The task is to find, among 9 crystals that contain silver, a crystal whose elastic constant C13 is 102.9 GPa, to within 2.0 GPa. Each candidate is calculated in turn with PBEsol in the unnamed plane-wave code. We begin with what is already known. Earlier calculations provide the formation energy for every candidate, and these values are collected here.

| candidate | structure | formation energy (eV/atom) |
|---|---|---|
| Mg2InAgS4 | I-42m | -0.9311 |
| VAg3 | P4/mmm | 0.2164 |
| Mn6AlAgC2 | P4/mmm | -0.0668 |
| AlNi2AgTe4 | I-42m | -0.1058 |
| InAgHg2Te4 | I-42m | -0.1844 |
| LaAg3B2 | P6/mmm | 0.3476 |
| AgAu2Sn | P4/mmm | -0.0958 |
| AgPtBi2 | P-3m1 | -0.1461 |
| GaInAg2S4 | I-4 | -0.4852 |

Among crystals that contain silver, earlier results show a general pattern: where the formation energy is higher, the elastic constant C13 is mostly higher as well. This helps guide the search.

1. Our first choice is AlNi2AgTe4, and its elastic constant C13 turns out to be 60.8 GPa.
2. As the value falls short of the target, a crystal with a higher formation energy is chosen next. This is LaAg3B2, at 0.3476 eV/atom, and the result is 106.5 GPa.
3. A straight line through the last two results puts the target at a formation energy of about 0.3119 eV/atom. Of the remaining candidates, VAg3 comes nearest, with 0.2164 eV/atom, and gives 101.7 GPa.

This matches the target within the tolerance, so this crystal is the one we were looking for.